Calculations with PBE in VASP 6.6.1 determine which biaxial strain in the (001) plane brings the mean nearest-neighbour distance of BaMnGe (P4/nmm) to 2.797 Å, within 0.001 Å. The settings at which a run can be performed are -2.4, -1.6, -0.8 and 0 %, and no intermediate values are available.

At 0 %, the first calculation yields 2.825 Å. So far the result is too high. It is known that stretching a crystal usually moves its atoms apart. The next setting is therefore -1.6 %, and it yields 2.806 Å. By a linear estimate through the last two points, the target lies at about -2.36 %. The next run uses -2.4 % and yields 2.797 Å. This is within the tolerance of the target, and the search stops after three runs.